For Sc4InN5 (Immm), we look for the biaxial strain in the (001) plane that gives a volume per atom of 11.437 Å³, to within 0.040 Å³. Each run is an r2SCAN calculation in VASP. Only the settings -1.5, 0, +1.5 and +3 % are open to calculation, and no values in between can be tried.

The first run, at 0 %, gives 11.719 Å³.

So far the value is too high. Physics gives a clear hint here: stretching a crystal usually gives it more volume. Following that hint, we move to -1.5 % and obtain 11.463 Å³.

That is close enough to the target of 11.437 Å³, so we stop.